# Biaxial strain in the (100) plane as a control parameter for the strain normal to the plane of TiRuO4 (P-42_1m)

The target is a strain normal to the plane of -1.47 % for TiRuO4 (P-42_1m), with an accepted deviation of 0.10 %. The required biaxial strain in the (100) plane is found from a series of PBEsol calculations in VASP 6.6.1. The available settings are limited to -1, -0.5, +0.5 and +1 %, and no runs are possible at other values.

The first run is made at -0.5 % and gives 0.68 %. So far the result is too high. It is known that a crystal that is stretched in a plane usually gets thinner across it. The search is therefore moved to +1 %, and -1.44 % is obtained. The search therefore ends, the target of -1.47 % having been reached within the tolerance after two runs.